Selecting one of the crystals of two elements by its mean nearest-neighbour distance

Our task is to find, among 16 crystals of two elements, a crystal whose mean nearest-neighbour distance equals 2.5654 Å within 0.0200 Å. Calculations with PBE+D3(BJ) in VASP are carried out for one candidate at a time. The mean atomic mass of each candidate is already known and is listed below.

```
candidate           mean atomic mass (u)
LaI3 (R-3)                           130
ZrCl (zinc blende)                    63
BiSe2 (P6_3/mmc)                     122
AgI (P6_3mc)                         117
HfI4 (P2/c)                          137
Ta2O5 (P2_1/m)                        63
BiSe2 (Pa-3)                         122
TeSe (P2)                            103
Sc2Se3 (R-3m)                         65
Sr2N (R-3m)                           63
RhSe2 (CdI2 type)                     87
SiSe2 (P6_3/mmc)                      62
PdTe2 (CdI2 type)                    121
CuCl (CsCl type)                      49
VS2 (CdI2 type)                       38
HgS (wurtzite)                       116
```

The choice is guided by a tendency seen in earlier results for crystals of two elements: a higher mean atomic mass mostly goes with a larger mean nearest-neighbour distance.

The first candidate is VS2. Its mean nearest-neighbour distance comes out as 2.3316 Å. Since the value is too low, the next candidate should have a higher mean atomic mass. We choose Sc2Se3 (65 u), which gives 2.6414 Å. A linear estimate from the last two results places the target near a mean atomic mass of 58 u. The closest remaining candidate is SiSe2, with 62 u. It yields 2.5484 Å. This meets the requirement, and the search is complete after three runs.